**Dependence of the mean nearest-neighbour distance of SiGe (P3m1) on biaxial strain in the (10-10) plane**

For SiGe (P3m1), the biaxial strain in the (10-10) plane was sought at which the mean nearest-neighbour distance equalled 2.373 Å to within 0.002 Å. The mean nearest-neighbour distance was calculated with r2SCAN using the unnamed code. No settings other than -1, 0, +1 and +2 % could be used for the runs.

A first calculation was carried out at 0 % and gave 2.388 Å. The current value was too high, and because stretching a crystal usually moves its atoms apart, the search turned to the side this implied. At -1 % the result was 2.373 Å. This met the target of 2.373 Å within the tolerance, and no further runs were made.